### Finding the pressure that gives WMo6C7 (P-6m2) a chosen volume per atom

This section describes how I searched for the pressure at which the volume per atom of WMo6C7 (P-6m2) equals 10.16 Å³ within 0.01 Å³, with calculations at the revTPSS level in VASP. Only 0, 2, 4 and 6 GPa can be used as settings.

A first run at 2 GPa results in 10.26 Å³. At this point the result was too high. It is known that pressure lowers the volume per atom, so the next run used 4 GPa and gave 10.21 Å³. A linear estimate from the last two points gives about 6.0 GPa, so I chose the nearest available setting, 6 GPa. This yields 10.16 Å³. The value is within the tolerance, so the search was complete after three runs.